# Pressure needed for a chosen mean nearest-neighbour distance in Ga3PN2 (P6_3mc)

Question: at which pressure does the mean nearest-neighbour distance of Ga3PN2 (P6_3mc) reach 2.0078 Å, within 0.0010 Å? We answer this with PBEsol calculations in Quantum ESPRESSO. Runs can be done at 0, 1.5, 3 and 6 GPa and nowhere else. Any answer has to come from one of these settings.

Run 1 is at 0 GPa and gives 2.0143 Å.

The last result is too high. The relevant physics is that pressure usually brings the atoms closer together. 3 GPa lies on the side this suggests. Its result is 2.0025 Å.

Drawing a straight line through the last two results gives about 1.7 GPa. The next run is at 1.5 GPa, the nearest option. The result is 2.0082 Å.

That is close enough to 2.0078 Å. We stop after three runs.